Calculations with PBEsol in GPAW 26.7.0 are used to find the strain along [001] under uniaxial stress at which the band gap of Cd5SeS4 (Imm2) comes to 0.764 eV, within 0.004 eV. The available runs cover -2.4, -1.2, 0, +1.2 and +2.4 % and nothing in between.

Starting from 0 %, the calculation gives 0.790 eV. The result lies above the target, and one run cannot tell whether to raise or lower the setting. A second run at -1.2 % probes this and gives 0.816 eV. Drawing a straight line through the last two points puts the target near +1.2 %. The closest setting we can use is +1.2 %, and it yields 0.763 eV. The value meets the target of 0.764 eV within the tolerance. The search is complete after three runs.